## Finding the thickness of a film with (001) faces that gives MgAl2Cu (Cmcm) the wanted density of states near the Fermi level

We want the thickness of a film with (001) faces at which MgAl2Cu (Cmcm) has a density of states near the Fermi level of 0.510 states/eV per atom, within 0.020 states/eV per atom. The calculations for this are done with LDA in SIESTA. Before these calculations, the crystal structures had been relaxed with a different method, PBEsol. Only the settings 3.6, 7.1, 10.7 and 14.2 Å can be used for the runs, so we have to pick from this list.

The first run, at 14.2 Å, gives 0.354 states/eV per atom.
Here is what we know so far: the first run used the end of the range, and its value is too low. The remaining settings all lie on one side of it. Trying 7.1 Å next, we get 0.498 states/eV per atom.
We have hit the target of 0.510 states/eV per atom closely enough, so no more runs are needed. In total the search took two runs.